**Selecting from crystals of four elements by band gap**

We search among 13 crystals of four elements for one with a band gap of 1.922 eV within 0.100 eV, computing one candidate at a time with TPSS in Quantum ESPRESSO. A relaxation with PBE precedes these calculations and fixes the structures. The following table gives the known mean atomic mass of each candidate:

```json
[
  {"candidate": "Ta2NbVC2 (P3m1)", "mean atomic mass (u)": 88.3},
  {"candidate": "LiScCoH5 (P4/nmm)", "mean atomic mass (u)": 14.5},
  {"candidate": "Hf2TiSi3C6 (P31m)", "mean atomic mass (u)": 46.8},
  {"candidate": "TaCoIrRu (Pmmm)", "mean atomic mass (u)": 133.3},
  {"candidate": "Sc2AlFeO6 (R-3)", "mean atomic mass (u)": 26.9},
  {"candidate": "Cs2Au2IBr5 (Fmm2)", "mean atomic mass (u)": 118.6},
  {"candidate": "HfTaNb4N6 (P3m1)", "mean atomic mass (u)": 67.9},
  {"candidate": "LaTiTaO6 (Pna2_1)", "mean atomic mass (u)": 51.5},
  {"candidate": "CsLiTa2O6 (Amm2)", "mean atomic mass (u)": 59.8},
  {"candidate": "LiTa2AgO6 (R3)", "mean atomic mass (u)": 57.3},
  {"candidate": "Cs2Ag2IBr5 (Fmm2)", "mean atomic mass (u)": 100.8},
  {"candidate": "YScCoNi (Pmc2_1)", "mean atomic mass (u)": 62.9},
  {"candidate": "BaSrTi2O6 (Amm2)", "mean atomic mass (u)": 41.7}
]
```

Among crystals of four elements, a higher mean atomic mass has mostly gone together with a smaller band gap in earlier results, and the search makes use of this. The search opens with CsLiTa2O6. Its band gap is 2.902 eV. Since the result is too high, we go to a higher mean atomic mass: Ta2NbVC2, at 88.3 u, gives 0.000 eV. A straight line through the two latest results points to a mean atomic mass near 69.4 u. Of the candidates left, HfTaNb4N6 (67.9 u) fits best. It gives 0.000 eV. Since the result is too low, we go to a lower mean atomic mass: YScCoNi, at 62.9 u, gives 0.000 eV. The search ends here without a match. The results so far and the search rule place the wanted mean atomic mass between 59.8 u and 62.9 u, but none of the untried candidates falls in that range. The closest value comes from CsLiTa2O6, at 2.902 eV.